Here is a search problem. For ZnCd4SeS4 (Cm), at which strain along [010] under uniaxial stress does the band gap come to 1.978 eV within 0.009 eV? The runs use HSE06@PBE in GPAW. Keep in mind that the geometries come from an earlier relaxation with PBEsol. Only the settings -2.4, -1.2, 0, +1.2 and +2.4 % are open to us, so we work with these.

At 0 %, the first calculation gives 1.941 eV. Since the result is too low and one point says nothing about the trend, we also try +2.4 %. This gives 2.014 eV.

Using a linear estimate through the last two points gives about +1.2 %. The nearest setting is +1.2 %, and there the value is 1.981 eV. This meets the target of 1.978 eV within the tolerance, which took three runs in all.